## Adjusting the biaxial strain in the (10-10) plane to give GaAlN2 (P3m1) a chosen minimum direct gap

Here I looked for the biaxial strain in the (10-10) plane that gives GaAlN2 (P3m1) a minimum direct gap of 4.36 eV, allowing a deviation of 0.01 eV. All runs used GLLB-SC in GPAW 26.7.0. Before these calculations, the structures were relaxed with PBE, which is a different method from the one used for the values here. One thing to be aware of is that the setting cannot be varied freely. Runs are possible at -2.4, -1.6, -0.8 and 0 % and at no other values.

A first run at 0 % gives 4.16 eV. Starting at an extreme setting has a useful consequence here: the value was too low, so every remaining candidate lies on the same side. The next run used -0.8 % and returned 4.24 eV. Moving in the same direction was correct but did not go far enough. At -1.6 %, further along, the value is 4.31 eV. From the last two runs, a linear estimate gives about -2.17 %. Taking the nearest available setting, -2.4 %, the result is 4.36 eV. This is close enough to the target of 4.36 eV, and the search ends after four runs.